Finding the pressure at which AlP (zinc blende) reaches a target density

The question is at which pressure the density of AlP (zinc blende) reaches 2.30 g/cm³, within 0.01 g/cm³. We answer it with GFN1-xTB calculations in tblite 0.8.0. The available runs are at 0, 1, 2 and 3 GPa only.

Run one, at 3 GPa: 2.33 g/cm³. So far the result is too high. The physics helps here: pressure raises the density. Following that, we run 2 GPa and obtain 2.30 g/cm³. That meets the target: 2 GPa, with 2.30 g/cm³, after two runs.